The search covers 12 crystals that contain niobium. The goal is an effective hole mass of 1.3 mₑ within 0.1 mₑ, calculated for each candidate in turn with PBE in SIESTA. The structures come from an earlier relaxation with PBEsol, not with the method used here.

Previous calculations supply the band gap of all candidates, listed below.

```
candidate    structure  band gap (eV)
Hf2NbAlO8         Cmm2            2.5
LaNbPb2S3O3       Pmm2            1.5
YNbO4            P-4m2            1.6
Ba3Nb2SnO9       P-3m1            1.1
LiTaNbHO6           R3            2.8
ScNbO4           P-4m2            1.8
LaNbSn2O6        Fm-3m            1.3
RbLiTaNbO6         R3m            2.5
TaNbAl2O8           Cm            3.6
YNbSi2O8           I-4            2.7
CsLiTaNbO6         R3m            2.7
Ta3NbO10            Pm            2.0
```

The choice follows a trend from earlier results for crystals that contain niobium. Where the band gap is larger, the effective hole mass is mostly larger as well.

First you compute YNbSi2O8 and get 1.5 mₑ. That is too high, so the next candidate has a smaller band gap: Hf2NbAlO8, with 2.5 eV. It gives 1.9 mₑ. With Hf2NbAlO8, the value moves the wrong way. The band gap does not tell the whole story, so you keep searching. Since the value exceeds the target, ScNbO4 comes next, with a smaller band gap of 1.8 eV. It gives 1.3 mₑ. That matches the target of 1.3 mₑ, and the search ends after three runs.